Matching a target minimum direct gap within crystals that contain magnesium

Which of 12 crystals that contain magnesium has a minimum direct gap of 3.269 eV, within 0.100 eV? Minimum direct gap is calculated one candidate at a time with PBEsol in VASP. Before these runs, each structure was relaxed with PBE. Mean atomic mass is known for all candidates and listed here:

```
candidate	structure	mean atomic mass (u)
CaMgF4	Cmmm	23.4
MgS	P6_3mc	28.2
Ca2MgZn3O6	R3	33.0
Mg2SiSnN4	I-4	31.4
MgTi2O5	Cmcm	25.0
MgZn2Te3	Pmm2	89.6
MgV2GeO8	Amm2	27.2
Mg2ZnO3	Immm	27.0
MgZnSi4O10	Amm2	22.6
Sr2MgMoO6	Fm-3m	39.1
MgZnO2	C2/m	30.4
Mg2Ti3O8	C2/m	24.6
```

Earlier results for crystals that contain magnesium show that those with a higher mean atomic mass mostly have a smaller minimum direct gap. This guides the choice. Run 1 is MgZnSi4O10, with minimum direct gap at 4.211 eV. This is too high, so a crystal with a higher mean atomic mass is taken next: Ca2MgZn3O6, whose mean atomic mass is 33.0 u. It gives 1.622 eV. By a straight line through the last two points, the target lies near 26.4 u in mean atomic mass. Mg2ZnO3 (27.0 u) is nearest and gives 3.209 eV. This is the crystal sought, found after three runs.